SiO2 (P3_121): adjusting biaxial strain in the (0001) plane to reach a set minimum direct gap

This search aimed to find the biaxial strain in the (0001) plane that brings the minimum direct gap of SiO2 (P3_121) to 6.706 eV, within 0.010 eV. All runs used r2SCAN in GPAW 26.7.0. The crystal structures had been relaxed with PBEsol before these calculations. Only the settings -2.4, -1.2, 0, +1.2 and +2.4 % were available for the runs.

Starting at 0 %, we obtained 6.836 eV. Too high. With only one point the direction was unclear, so we ran a second calculation at +2.4 %, which gave 6.707 eV. That result met the target of 6.706 eV, and no further runs were made.